The question for Ir (fcc) is at which thickness of a film with (001) faces its work function reaches 5.609 eV, within 0.008 eV. We are answering it with PBE calculations in CP2K. Before these calculations, we relaxed all structures with PBEsol. Only 3.8, 7.7, 11.5 and 15.3 Å are open to us as settings for the runs.

The first run, at 3.8 Å, gives 5.738 eV. A value that is too high from the very end of the range narrows things down to one side. Our next run therefore used 7.7 Å, and it returned 5.603 eV. This meets the target of 5.609 eV within the tolerance, and the search is finished.